A band gap of 4.689 eV, within 0.090 eV, is sought among 12 crystals that contain cadmium. For this purpose, the candidates are calculated individually with VASP at the mBJ level. Structural relaxation was carried out with PBE before the calculations reported here.

The following table gives the known mean atomic mass of each candidate.

```
candidate	structure	mean atomic mass (u)
CdHg4Te4S	Imm2	145.7
BeCd2SeS2	P3m1	62.8
Cd3HgTe2Se2	P3m1	118.9
Cd2HgSe3	Imm2	110.4
CdTe	wurtzite	120.0
ZnCd2Te3	I-4m2	112.2
ZnCdTeSe	P3m1	96.1
Cd2B2O5	P-1	36.3
CaZnCd2O4	Pm	49.3
MgCdGe2O4	Pm	43.2
K2CdAu4S4	Ibam	100.6
Zn3Cd4Te7	Imm2	109.9
```

Among crystals that contain cadmium, earlier results indicate that the band gap is mostly smaller where the mean atomic mass is higher. This trend was used in selecting candidates. The calculation for ZnCdTeSe, chosen as the first candidate, gives 1.868 eV. As the value falls short of the target, a candidate with a lower mean atomic mass is chosen, namely Cd2B2O5 (36.3 u), which yields 4.708 eV. This crystal is thus the one sought, and no further candidates were calculated. In total, two runs were made.